**Selecting from crystals that contain aluminium by minimum direct gap**

Which of 11 crystals that contain aluminium has a minimum direct gap of 2.066 eV, within 0.090 eV? The minimum direct gap is calculated with PBE in CP2K, one candidate at a time. The structures were relaxed beforehand with PBEsol. Known values of mean atomic mass for the candidates:

| candidate | mean atomic mass (u) |
|---|---|
| AlGa4P5 (I-4) | 46.07 |
| AlGaBN3 (P3m1) | 24.92 |
| Al2GaInP4 (R3m) | 45.30 |
| ScAlP2 (P3m1) | 33.47 |
| AlF3 (R-3c) | 20.99 |
| InAlN2 (Pmn2_1) | 42.45 |
| YAlN2 (Pmmn) | 35.98 |
| Al3Ga2As3P2 (R3m) | 50.71 |
| LaScAl2O6 (P4/nbm) | 33.38 |
| Al5GaP6 (P3m1) | 32.54 |
| Al2SnO5 (Cmcm) | 31.58 |

The choice is guided by earlier results for crystals that contain aluminium: where the mean atomic mass is higher, values of minimum direct gap are mostly lower.

Calculated first, YAlN2 gives 0.984 eV. That is too low, so a crystal with a lower mean atomic mass comes next: Al5GaP6, with 32.54 u. It gives 1.979 eV. This is the crystal that was looked for, and the search ends.